The aim here is to find the biaxial strain in the (001) plane at which Co2NiSi6 (I4/mmm) attains a strain normal to the plane of 3.0 %, to within 0.3 %. The strain normal to the plane is computed with r2SCAN in the unnamed plane-wave code. It should be kept in mind that the calculations were restricted to -2.4, -1.2, +1.2 and +2.4 %.

At +2.4 %, the initial run returns −2.5 %. The current value is too low, and the physics offers a clear guide here: a crystal that is stretched in a plane usually gets thinner across it. Following this, the search turns to −1.2 %, where the value is 1.5 %.

The last two runs, joined by a straight line, point to roughly −2.5 %. At −2.4 %, the closest setting available, the value is 3.0 %. The value falls within the tolerance, and the search stops here, having used three runs.